The task is to find the strain along [0001] under uniaxial stress giving MgGeN2 (P3m1) a uniaxial stress of −2.0 GPa, to within 0.4 GPa. Runs are done with PET-OMat-S in UPET. Runs are possible only at -1.6, -0.8, +0.8 and +1.6 %.

At +0.8 %, the first run gives 2.1 GPa. The value so far is too high. Since more stretching needs more tensile stress, the next run used −1.6 %, which gave −4.1 GPa.

A linear estimate from the last two runs puts the target near −0.79 %. We run at −0.8 %, the closest available setting, and get −2.1 GPa. This is close enough to the target, and the search ends after three runs.